The question was at which share of Ca replaced by Zr the lattice parameter a of CaAl2 (cubic Laves) reached 7.9585 Å, within 0.0070 Å. It was answered with PBEsol calculations in CP2K. Runs were available for 0, 6.25, 12.5 and 25 %, and only for these.

The search began at 6.25 %, which gave 7.9424 Å.

The value was below the target. With one run only the direction was unknown, so 25 % was tried next, giving 7.8314 Å.

The previous step led away from the target, so a run at 0 %, on the opposite side, followed, giving 7.9776 Å.

The closest result was 7.9424 Å, obtained with 6.25 %. No setting fell within the tolerance: the neighbouring settings 0 % and 6.25 % gave results on either side of 7.9585 Å, and a straight line between them reached it at about 3.4 %.